# How we set the surface energy of NiTe2 (CdI2 type) by changing the thickness of a film with (10-10) faces

We used Quantum ESPRESSO 7.5 with PBE to work out which thickness of a film with (10-10) faces gave NiTe2 (CdI2 type) a surface energy of 0.41 J/m², allowing 0.01 J/m² either way. Only the settings 6.6, 10, 13.3 and 16.6 Å are admissible for the calculations.

To begin with we ran at 6.6 Å, and the result was 0.35 J/m². That first run, at the outermost setting, gave a value that was too low. Nothing lay past it, so we went the other way to 10 Å, and the result was 0.41 J/m². So we had hit the target within the tolerance and stopped.